I need the strain along [001] under uniaxial stress at which C (diamond) has a density of 3.471 g/cm³, with a tolerance of 0.004 g/cm³. To find it I ran PBE calculations in GPAW 26.7.0 at several settings. The settings open to me are -1, 0, +1 and +2 %. Nothing in between can be run.

The first run, at +2 %, gives 3.444 g/cm³. It is known that stretching a crystal usually lowers its density. The value I have is too low, so I stepped to +1 % on the appropriate side and obtained 3.472 g/cm³. This is close enough to the target of 3.471 g/cm³, and the search ends after two runs. If I interpolate between the runs, 3.471 g/cm³ itself would fall at about +1.04 %.